# Search among crystals that contain lead for a given formation energy

Out of 12 crystals that contain lead, I want one whose formation energy comes to −0.483 eV/atom within 0.100 eV/atom. The calculations use r2SCAN in the unnamed plane-wave code, and I do them for one candidate at a time. I collected the volume per atom of the candidates from earlier calculations in the following table.

\begin{tabular}{lrr}
\hline
candidate & structure & volume per atom (Å³) \\
\hline
Ti2SnPb3O9 & Cmmm & 12.67 \\
Si4Ge3SnPb3C5 & Pm & 18.01 \\
Zr2Pb2N3F3 & Pmmm & 15.07 \\
Sn5PbSe6 & C2/m & 27.57 \\
Tl2CuPb2O6 & I4/mmm & 14.93 \\
SiPbP2 & I-42d & 22.68 \\
ScTaPb2O6 & P2\_1/c & 13.35 \\
MgPb2TeO6 & Fm-3m & 12.73 \\
CdPb3S4 & Pm-3m & 25.15 \\
RbPb2AsBr2 & P-6m2 & 33.74 \\
Ba4PbO5 & I4/m & 20.52 \\
SrHf2PbO6 & Amm2 & 14.17 \\
\hline
\end{tabular}

I picked the candidate using earlier results for crystals that contain lead, where the formation energy is mostly higher when the volume per atom is larger.

Starting with ScTaPb2O6, I obtain a formation energy of −2.597 eV/atom. The value lies below the target, which points to a larger volume per atom. The next candidate is CdPb3S4, with 25.15 Å³, and it yields −0.647 eV/atom. A straight line through the last two points gives a target volume per atom of roughly 26.14 Å³. Among those left, Sn5PbSe6 is closest at 27.57 Å³, and its result is −0.453 eV/atom. This crystal meets the criterion, so I stopped after three runs.